**On the biaxial strain in the (11-20) plane at which SiGe (R-3m) attains a prescribed band gap**

We seek the biaxial strain in the (11-20) plane at which SiGe (R-3m) attains a band gap of 0.274 eV, within 0.007 eV, using LDA calculations in CP2K. Calculations are, however, available only at -1.5, -1, -0.5 and 0 %, so the answer must be drawn from these settings alone.

At 0 %, the calculation yields 0.403 eV. -0.5 % is taken next, because the first run, made at the outermost setting, returned a value that was too high and so left only one direction open. The value at -0.5 % is 0.393 eV. Since the previous step fell short, the setting is advanced to -1.5 %, where the result is 0.271 eV. As this is within the tolerance of the target, the search is complete, having required three runs in all. An interpolation between the calculated points puts the exact value of 0.274 eV at roughly -1.475 %.